Among 10 films with (10-10) faces, the aim was a surface energy of 1.935 J/m² to within 0.060 J/m². Each candidate was calculated in turn with PET-OMat-S in UPET 0.3.1. Each candidate's mean nearest-neighbour distance, taken from earlier calculations, is given in the table.

| candidate | crystal structure | film | mean nearest-neighbour distance (Å) |
|---|---|---|---|
| Mn2P(10-10) | P-62m | 5.2 Å | 2.3007 |
| HfTiN2(10-10) | P-3m1 | 7.9 Å | 2.1318 |
| MgS(10-10) | P6_3mc | 7.0 Å | 2.3991 |
| RbFeCl3(10-10) | P6_3/mmc | 12.2 Å | 2.6568 |
| Ta2VC3(10-10) | P-3m1 | 8.1 Å | 2.0467 |
| NiSe(10-10) | NiAs type | 6.3 Å | 2.4402 |
| Al2Cu(10-10) | CdI2 type | 5.0 Å | 2.4641 |
| Ni2RuSi6(10-10) | P-3m1 | 10.0 Å | 2.3336 |
| FeGe(10-10) | P6/mmm | 5.7 Å | 2.4177 |
| LaZnNi(10-10) | P-62m | 12.6 Å | 2.7005 |

We relied on a trend seen earlier for films with (10-10) faces, where those with a larger mean nearest-neighbour distance mostly had a lower surface energy. The first candidate was Al2Cu(10-10), with a surface energy of 0.962 J/m². Too low: the next choice was Mn2P(10-10), whose mean nearest-neighbour distance was smaller at 2.3007 Å. The result was 1.910 J/m². That matched the target of 1.935 J/m², so the search stopped after two runs.